### TaNb3CN3 (P4mm): setting the volume per atom by share of Nb replaced by W

Goal: find the share of Nb replaced by W at which the volume per atom of TaNb3CN3 (P4mm) reaches 10.237 Å³, within 0.020 Å³. Calculations with LDA in VASP are used to answer this. Only 0, 16.7, 66.7, 83.3 and 100 % are available as settings for the runs.

Starting point 83.3 % yields 10.174 Å³. The value lies below the target. Since one run cannot tell which direction helps, a second is made at 16.7 %, with 10.414 Å³. The target should fall at about 66 %, going by a straight line through the last two runs. 66.7 % is the nearest available choice and gives 10.235 Å³. Close enough to 10.237 Å³. Done after three runs.